Which of 8 sheets that contain magnesium has an electron affinity of 2.65 eV, within 0.03 eV? We calculated the electron affinity for one candidate at a time with LDA in VASP. Previous calculations provide the mean nearest-neighbour distance for every candidate, listed below.

```
candidate	mean nearest-neighbour distance (Å)
MgI2	2.88
MgCl2	2.47
MgPb2O3	2.07
MgBr2	2.64
Mg4I3Br5	2.70
Mg4IBr7	2.66
Mg4I5Br3	2.74
MgGe2O3	1.96
```

For sheets that contain magnesium, earlier results show that a larger mean nearest-neighbour distance mostly goes with a larger electron affinity. The choice of candidate follows this.

Starting with MgI2, we obtain 2.97 eV. Too high. A smaller mean nearest-neighbour distance should help, so MgCl2 (2.47 Å) comes next, giving 2.28 eV. From the last two runs, a linear estimate points to a mean nearest-neighbour distance of about 2.69 Å. Mg4I3Br5, with 2.70 Å, is closest among the rest and yields 2.70 eV. A linear estimate from the last two points suggests a mean nearest-neighbour distance near 2.67 Å. The closest remaining candidate is Mg4IBr7, at 2.66 Å, giving 2.65 eV. At 2.65 eV, Mg4IBr7 meets the target, and the search needed four runs.